At which pressure does the bulk modulus of InN (wurtzite) reach 158 GPa, within 4 GPa? Calculations with PBEsol in Quantum ESPRESSO 7.5 answer this. Runs could be performed at 0, 5, 10, 15 and 20 GPa and at no other settings.

A first calculation at 0 GPa gives 136 GPa. With the first run placed at the extreme end of the range and its result too low, the search could only move in one direction. 5 GPa was therefore tried next, giving 159 GPa. Since this is within the tolerance of the target value, the search was complete after two runs. An interpolation between the runs puts exactly 158 GPa at about 4.78 GPa.